## Which biaxial strain in its plane gives WS2 (single layer) the wanted electron affinity

This entry searches for the biaxial strain in its plane at which WS2 (single layer) has an electron affinity of 4.212 eV, within 0.030 eV. All runs use LDA in Quantum ESPRESSO. Runs are available only at 0, +0.75, +1.5 and +3 %.

First run: 0 %, giving 3.936 eV. The first run sat at an extreme setting and came out too low. That leaves settings on one side only. +0.75 % is next. It gives 4.082 eV. The last two runs, joined by a straight line, point to about +1.42 %. The closest available setting is +1.5 %, which gives 4.225 eV. This is within the tolerance. The search ends.